We search 8 crystals that contain boron for a formation energy of −0.43 eV/atom, within 0.04 eV/atom. Each candidate is calculated in turn with PET-MAD-S 1.6 in UPET 0.3.1. Earlier calculations provide the mean nearest-neighbour distance for each candidate, as listed in the table.

```
candidate  structure  mean nearest-neighbour distance (Å)
B4Sb3As        P-4m2                                2.210
B5As2P3           C2                                1.985
B2SbAs           R3m                                2.119
Na4BN2Cl      P4/mmm                                2.069
WMoB4          P-6m2                                1.938
Y2Al2BN5         R3m                                1.862
In2BN3        Cmc2_1                                1.781
B4Sb2AsP       P-42m                                2.087
```

The choice follows a trend seen in earlier results for crystals that contain boron. Those with a larger mean nearest-neighbour distance mostly have a higher formation energy.

First comes B4Sb2AsP. Its result is 0.10 eV/atom. The value exceeds the target. A smaller mean nearest-neighbour distance is called for. WMoB4 has 1.938 Å and gives −0.41 eV/atom. The crystal matches the target within the tolerance. The search ends.